Search among crystals of space group P4/mmm that contain fluorine for a given minimum direct gap

Goal: find which of 12 crystals of space group P4/mmm that contain fluorine has a minimum direct gap of 6.0 eV, within 0.2 eV. The minimum direct gap is calculated for one candidate at a time with r2SCAN in GPAW 26.7.0. Known formation energy of the candidates, taken from earlier calculations:

```
candidate  formation energy (eV/atom)
K2SnPbF6                      -2.5362
Sr2AsF                        -2.3810
ScTlF4                        -3.4461
SrMgF4                        -3.8319
CsPbIF2                       -2.0728
CsKF2                         -2.8222
RbNaF2                        -2.7338
RbAlF4                        -3.6186
ScH2F                         -1.5958
K2PdF4                        -2.3665
YInF6                         -3.5788
CaF2                          -3.9803
```

In crystals of space group P4/mmm that contain fluorine, formation energy is a useful guide, since earlier results mostly pair a higher formation energy with a smaller minimum direct gap.

The first candidate is RbAlF4. Its minimum direct gap comes out as 8.5 eV. Since the value is too high, CsKF2 is tried next for its higher formation energy of -2.8222 eV/atom. It gives 5.9 eV. This is the crystal sought, and the search ends.